The goal is a Debye temperature of 315.0 K for Si (diamond), within 10.0 K. We vary the share of Si replaced by Ge and calculate with PET-OMAD-S in UPET. Calculations are available only at 0, 37.5, 62.5, 75 and 100 %.

At 62.5 %, the result is 381.3 K.

The value lies above the target. A second run, at 0 %, gives 568.4 K and shows the direction.

Drawing a straight line through the last two results points to about 85 %. At the nearest setting, 75 %, the result is 357.7 K.

A linear estimate from the last two runs gives about 90 %. We run at 100 %, the closest setting, and obtain 318.4 K.

This is within the tolerance of the target, so the search stops.